Search for the biaxial strain in the (0001) plane that brings the minimum direct gap of MgZnSe2 (P3m1) to 1.540 eV, within 0.009 eV. The values are calculated with PBEsol in Quantum ESPRESSO. Only the following settings are available: -1.6, -0.8, 0, +0.8 and +1.6 %.

A first calculation at 0 % yields 1.577 eV.

Too high. A single run cannot tell which way to go. The next run is at -0.8 %: 1.599 eV.

Draw a straight line through the last two results. It meets the target at roughly +1.35 %. Next run: +1.6 %, giving 1.438 eV.

The target lies between the results at 0 % and +1.6 %. The next run is at +0.8 %, between them. It gives 1.545 eV.

The tolerance is met. The search stops here.

The runs, interpolated, place exactly 1.540 eV near +0.837 %.